Finding the biaxial strain in the (0001) plane at which CaSnBi2O6 (R-3) reaches a target strain normal to the plane

Target: a strain normal to the plane of -0.315 % ± 0.070 % for CaSnBi2O6 (R-3). Runs with AM05 in VASP 6.6.1 vary the biaxial strain in the (0001) plane until the target is met. Runs are possible only at -1.5, -0.75, +0.75 and +1.5 %.

At -0.75 %, the first result is 0.378 %.

Because a crystal that is stretched in a plane usually gets thinner across it, a value that is too high calls for a step toward +0.75 %. That run yields -0.334 %.

That is within the tolerance. The search ends after two runs.